Which of 13 crystals of space group P6_3/mmc reaches a maximum zone-centre phonon frequency without LO shift of 706 cm⁻¹, within 30 cm⁻¹? To answer this, the maximum zone-centre phonon frequency without LO shift is computed with PET-OMat-S in UPET for one candidate at a time.

The mean atomic mass of every candidate is already known and is listed in the table below.

| candidate | mean atomic mass (u) |
|---|---|
| SiGe | 50.4 |
| Ti3Ga | 53.3 |
| Ti2SnB | 56.3 |
| ZrP | 61.1 |
| YbC6 | 35.0 |
| La2Sn | 132.2 |
| Ti4CrN3 | 35.7 |
| Pt5B4 | 113.2 |
| ZrPbTe3 | 136.2 |
| Mg2PtSn | 90.6 |
| MoB2 | 39.2 |
| SrPtAs | 119.2 |
| CaZrTe3 | 102.8 |

For crystals of space group P6_3/mmc, a higher mean atomic mass has mostly been found together with a lower maximum zone-centre phonon frequency without LO shift in earlier results. The search uses this to decide which candidate to calculate next.

The first calculation, for MoB2, yields 900 cm⁻¹.

Since the result lies above the target, a crystal with a higher mean atomic mass is taken next: ZrP, at 61.1 u, which gives 372 cm⁻¹.

The linear estimate from the last two results is a mean atomic mass of about 47.2 u. Among those left, SiGe lies closest (50.4 u) and gives 459 cm⁻¹.

The search ends here without a match. Taken together, the results so far and the rule that guided the search place the wanted crystal at a mean atomic mass between 39.2 u and 50.4 u, yet none of the untried candidates falls in that range. The closest result came from MoB2, at 900 cm⁻¹.